Which of these 16 crystals of space group C2/m has a Fermi velocity of 11.3 ×10⁵ m/s, within 0.4 ×10⁵ m/s? We find out by running PBEsol in VASP on one candidate at a time. The table below collects the volume per atom of each candidate, as earlier calculations give it.

| candidate | volume per atom (Å³) |
|---|---|
| In | 25.76 |
| FeCo2Pt | 12.24 |
| CdPd2Pt | 15.61 |
| FeCo2Pd | 12.02 |
| In2Cu | 20.00 |
| GaInSbAs | 22.45 |
| Co2PdPt | 12.89 |
| Al2CoRh | 12.90 |
| TaNbW2 | 16.50 |
| FeNiRu2 | 12.14 |
| RhRu | 13.41 |
| Mn2PdPt | 14.44 |
| InSn | 26.10 |
| Pd2RhIr | 14.10 |
| Co2PtIr | 12.79 |
| FeCo2Ni | 10.69 |

Here the volume per atom helps us. For crystals of space group C2/m, earlier results show that a larger volume per atom mostly means a higher Fermi velocity, so we pick candidates accordingly.

We begin with In2Cu and get 10.7 ×10⁵ m/s. Since we're below the target, we try GaInSbAs, with its larger volume per atom of 22.45 Å³. It gives 10.4 ×10⁵ m/s. The result for GaInSbAs moves away from the target, against the rule of thumb, so volume per atom is not all that matters. We keep searching. Since we're below the target, we try In, with its larger volume per atom of 25.76 Å³. It gives 11.4 ×10⁵ m/s. So this is the crystal we are looking for, and we stop after three runs.